This search looks for the strain along [001] under uniaxial stress that gives ZrGeTe4 (Cmc2_1) a minimum direct gap of 0.64 eV, with a tolerance of 0.01 eV. All runs use r2SCAN+D3(BJ) in VASP 6.6.1. Runs are available only at -3.6, -2.4, -1.2 and 0 %.

Starting at 0 % gives a value of 0.56 eV.

With the extreme setting, the first result was too low. The search therefore continued on the one remaining side with −1.2 %, which gave 0.60 eV.

A linear estimate from the last two results puts the target near −2.4 %. The closest setting is −2.4 %, which gives 0.64 eV.

This lies within the tolerance of the target, so the search ends.